A crystal with the chosen elastic constant C11 among crystals of two elements

This entry searches 17 crystals of two elements for one with an elastic constant C11 of 235.1 GPa, allowing 20.0 GPa. I calculate candidates in turn with r2SCAN+rVV10, using VASP 6.6.1. The following table shows the volume per atom of the candidates, as obtained in earlier calculations.

```
candidate             volume per atom (Å³)
CsAu (CsCl type)                      37.2
BN (R3m)                               8.7
InAs (zinc blende)                    28.2
Hg2Sn (antifluorite)                  27.6
HfRh3 (Cu3Au type)                    14.9
Au3Pd (P-6m2)                         16.7
ScIn3 (Cu3Au type)                    22.4
Nb3Au (Pm-3n)                         17.9
NbIr3 (Cu3Au type)                    14.9
SiC (zinc blende)                     10.3
BP (zinc blende)                      11.6
HC (P-3m1)                             6.3
PbBr2 (P3m1)                          35.2
InP (wurtzite)                        25.5
SnO2 (fluorite)                       10.7
TaB2 (P6/mmm)                          9.1
TaSi2 (I4/mmm)                        14.5
```

The choice is guided by earlier results for crystals of two elements. In these, crystals with a larger volume per atom mostly have a lower elastic constant C11. The calculation for PbBr2, the first candidate, gives 30.1 GPa. Below target. The next choice is Hg2Sn, with a smaller volume per atom of 27.6 Å³, giving 48.2 GPa. The value falls short, so I move to ScIn3, where the volume per atom is smaller (22.4 Å³). It gives 108.4 GPa. A straight line through the last two results puts the target at a volume per atom of about 11.5 Å³. Of those left, BP comes nearest (11.6 Å³). It gives 365.1 GPa. A linear estimate from the last two results gives a volume per atom of about 17.1 Å³. The closest remaining candidate is Au3Pd (16.7 Å³). Its result is 235.5 GPa. That matches the target of 235.1 GPa, and the search stops after five runs.